We look for the pressure at which TiAlCu2 (Heusler) has a Poisson's ratio of 0.316, within 0.001, and run PBEsol calculations in VASP 6.6.1 to find it. Runs exist only at the following settings: 0, 4, 8 and 16 GPa.

We start at 0 GPa and obtain 0.311. A value that is too low at the outermost setting leaves only one direction open. The search therefore tries 8 GPa next and obtains 0.321. A linear estimate from the last two runs puts the target near 4.0 GPa. We run at 4 GPa, the closest setting available, and obtain 0.316. With 0.316 at 4 GPa, the result lies within the tolerance, and the search ends after three runs.